Among 10 sheets that contain oxygen, one with an electron affinity of 7.010 eV, to within 0.200 eV, is sought. Each candidate is calculated in turn with PBE+D3(BJ) in VASP 6.6.1. The following values of band gap come from earlier calculations on the candidates.

```
candidate          form  band gap (eV)
BiIO           3 layers          1.560
AgNO2          2 layers          1.135
NiO2           3 layers          0.924
PtO2           2 layers          1.522
NaBH4O4        2 layers          4.657
V2MoSiO10      2 layers          1.794
Hg6Si2O7       2 layers          1.706
WO2        single layer          1.443
AlOF           2 layers          5.622
CdI2O6         2 layers          3.261
```

For sheets that contain oxygen, earlier results link the band gap to the electron affinity: where the band gap is larger, the electron affinity is mostly smaller. The choice of candidates follows this.

For Hg6Si2O7, the first candidate, the electron affinity comes out as 4.094 eV.

Since the value is below the target, NiO2 is chosen for its smaller band gap of 0.924 eV. Its result is 7.063 eV.

This crystal satisfies the target, and no further candidates are needed.